Runs with PBEsol in VASP 6.6.1 are to find the pressure at which the minimum direct gap of Mg2AlTlCl8 (Cmmm) is 2.662 eV, within 0.004 eV. The settings are limited to 0, 0.5, 1, 1.5 and 2 GPa.

First run at 0 GPa: 3.723 eV.

With the first run at an end of the range and its value too high, only one direction is left. Running 0.5 GPa gives 2.679 eV.

Moving further the same way, to 1 GPa: 2.672 eV.

By a linear estimate the target lies at about 1.71 GPa. Next run at 1.5 GPa, the nearest setting: 2.663 eV.

That meets the target of 2.662 eV within tolerance after four runs. Search complete.